The task: find the pressure that gives Fe2Co3Au3 (Pmmm) a volume per atom of 13.882 Å³, within 0.050 Å³. We calculate with PBE in Quantum ESPRESSO 7.5. We can run the calculation only at 0, 4, 8 and 16 GPa.

We start at 16 GPa. The result is 12.864 Å³. Our current result is too low. Because pressure lowers the volume per atom, we choose 8 GPa next. That run gives 13.320 Å³. A straight line through the last two runs reaches the target at about -1.9 GPa. The nearest available setting is 0 GPa. It gives 13.907 Å³. That is close enough to 13.882 Å³, and we stop here after three runs.